**Selecting one of the crystals that contain hafnium by its formation energy**

Which of 11 crystals that contain hafnium has a formation energy of -0.7977 eV/atom, within 0.1000 eV/atom? To answer this, I calculated the formation energy of one candidate after another with r2SCAN in the unnamed plane-wave code. Earlier calculations provide the mean nearest-neighbour distance for each candidate, as listed in the following table.

\begin{tabular}{lr}
\hline
candidate & mean nearest-neighbour distance (Å) \\
\hline
Zr2HfCN2 (P3m1) & 2.2857 \\
HfSiSn2O8 (Cmmm) & 1.9138 \\
HfB2 (P6/mmm) & 2.0441 \\
HfSn3O8 (P2) & 2.0342 \\
BaSrHfPbO6 (F-43m) & 2.2491 \\
HfNb2VC4 (R3m) & 2.2030 \\
ZrHfTi2O8 (I-4m2) & 1.8497 \\
HfWMoC2 (R3m) & 2.1531 \\
Hf2InC (P6\_3/mmc) & 2.4842 \\
HfSi2 (fluorite) & 2.7000 \\
HfTi2N3 (I4/mmm) & 2.1000 \\
\hline
\end{tabular}

Earlier results for crystals that contain hafnium show that those with a larger mean nearest-neighbour distance mostly have a higher formation energy. I used this to guide the choice of the next candidate.

1. The formation energy of HfSiSn2O8, the first candidate, is -2.4959 eV/atom.
2. To raise the result, I turned to Zr2HfCN2, which has a larger mean nearest-neighbour distance of 2.2857 Å. Its result is -1.6915 eV/atom.
3. The last two results, joined by a straight line, point to a mean nearest-neighbour distance of about 2.6989 Å. Among those left, HfSi2 is closest, at 2.7000 Å. It yields 0.2896 eV/atom.
4. A linear estimate from the last two points gives a mean nearest-neighbour distance of about 2.4726 Å, so I chose Hf2InC, whose mean nearest-neighbour distance of 2.4842 Å is the nearest among the remaining candidates. This gives -0.8468 eV/atom.

The search therefore ends here, with this crystal as the one sought.